The question for GaAlN2 (P3m1) is at which share of Ga replaced by B its lattice parameter a reaches 2.9387 Å, within 0.0100 Å. We answer it with PBEsol calculations in Quantum ESPRESSO. Runs exist for 0, 33.3, 66.7 and 100 % and for no other settings, so the question has to be answered on this grid.

We start at 0 % and obtain 3.1478 Å. Since the first run, made at the end of the range, gave a value that was too high, every setting that could lower it lies on the same side. We take 66.7 % next and find 2.9411 Å. The result therefore meets the target of 2.9387 Å within the tolerance, and we end the search.